## Locating a prescribed lattice parameter a among crystals with the rock-salt structure

Among 16 crystals with the rock-salt structure, a crystal is sought whose lattice parameter a lies within 0.0900 Å of 6.2554 Å. The lattice parameter a is obtained candidate by candidate from SevenNet-0 calculations in SevenNet. For all candidates the mean atomic mass is available in advance. The values are as follows.

| candidate | mean atomic mass (u) |
|---|---|
| WN | 98.9 |
| ZrC | 51.6 |
| KH | 20.1 |
| YSi | 58.5 |
| LaP | 84.9 |
| YSe | 83.9 |
| HfGe | 125.6 |
| YO | 52.5 |
| SiC | 20.0 |
| HoBi | 187.0 |
| BaS | 84.7 |
| LiBr | 43.4 |
| ScS | 38.5 |
| LiF | 13.0 |
| NbGe | 82.8 |
| NiS | 45.4 |

Earlier results for crystals with the rock-salt structure show that those with a higher mean atomic mass mostly have a larger lattice parameter a, and this guides the choice of candidates. The search started from LiF, for which the calculated lattice parameter a is 4.0881 Å. Because the result is too low, a candidate with a higher mean atomic mass followed, namely WN with 98.9 u. The calculated value is 4.3649 Å. Since the value falls short of the target, the next candidate was chosen with a higher mean atomic mass. This is HoBi, at 187.0 u, and the result was 6.3181 Å. This crystal meets the requirement, and the search is accordingly closed.